Among 9 crystals of space group Amm2, I searched for one with a minimum direct gap within 0.1 eV of 3.0 eV, calculating the candidates one at a time with PBEsol in VASP. The table below lists the mean nearest-neighbour distance of each candidate, taken from earlier calculations.

| candidate | mean nearest-neighbour distance (Å) |
|---|---|
| Sr2ZrHfO6 | 2.159 |
| Mg7HgTe2Se6 | 2.602 |
| K4Ag2BiAs | 3.013 |
| SrHf2PbS6 | 2.571 |
| Si3PbC4 | 1.925 |
| SrHf2PbSe6 | 2.698 |
| GeSnPb2S6 | 2.390 |
| SrHf2PbO6 | 2.148 |
| HfTi3O8 | 1.882 |

For crystals of space group Amm2, earlier results indicate that a larger mean nearest-neighbour distance mostly goes with a smaller value of minimum direct gap, and I chose the candidates with this in mind. My first calculation was for K4Ag2BiAs. The result is 1.2 eV. That is too low, so I turned next to a crystal with a smaller mean nearest-neighbour distance: GeSnPb2S6, whose mean nearest-neighbour distance is 2.390 Å. It gives 1.2 eV. The result lies below the target, so the next candidate was HfTi3O8, with a smaller mean nearest-neighbour distance of 1.882 Å. Its result is 3.0 eV. So this is the crystal that the search was meant to find, reached after three runs.